## Finding a crystal with a given electron affinity among films with (11-20) faces that contain sulfur

Calculations with PBE (Quantum ESPRESSO) were run on one candidate after the other to find which of 11 films with (11-20) faces that contain sulfur has an electron affinity of 3.302 eV, with a tolerance of 0.050 eV. Earlier calculations provide the band gap of each candidate, as given in the table below.

```
candidate	crystal structure	film	band gap (eV)
Hg5Te2Se2S(11-20)	R3m	9.0 Å	0.7
MgZn4S5(11-20)	R3m	7.8 Å	2.7
CuInS2(11-20)	P3m1	5.9 Å	0.5
Al2CS(11-20)	P3m1	3.5 Å	1.8
Cd5Te4S(11-20)	R3m	9.2 Å	1.3
SnPbTeS(11-20)	R3m	4.4 Å	1.3
InCuSeS(11-20)	R3m	4.0 Å	1.4
Zn4CdTeS4(11-20)	R3m	4.0 Å	2.5
ZnHg2SeS2(11-20)	P3m1	4.2 Å	1.5
In2CS(11-20)	R3m	7.7 Å	0.6
MgZn4SeS4(11-20)	R3m	3.9 Å	3.0
```

For films with (11-20) faces that contain sulfur, earlier results indicate that the electron affinity is mostly smaller where the band gap is larger. This relation was used to choose candidates.

The first candidate is Hg5Te2Se2S(11-20), with a calculated electron affinity of 4.575 eV. The value lies above the target. The search therefore moves to MgZn4SeS4(11-20), whose band gap of 3.0 eV is larger, and obtains 3.279 eV. This crystal is therefore the one sought, and the search ends here.